Calculations with PBEsol, run in VASP, were set up to find the strain along [100] under uniaxial stress at which the band gap of Ba2TiPbO6 (Pmm2) reached 0.455 eV, give or take 0.005 eV. Only a fixed set of settings was available for the simulations: -3.6, -2.4, -1.2 and 0 %.

At 0 %, the starting point, the result was 0.401 eV. Since the first run, at one end of the settings, had landed too low, the remaining candidates all lay on one side of it. The calculation at −2.4 % followed and returned 0.454 eV. That settled it. The result lay within the tolerance, and two runs had been enough.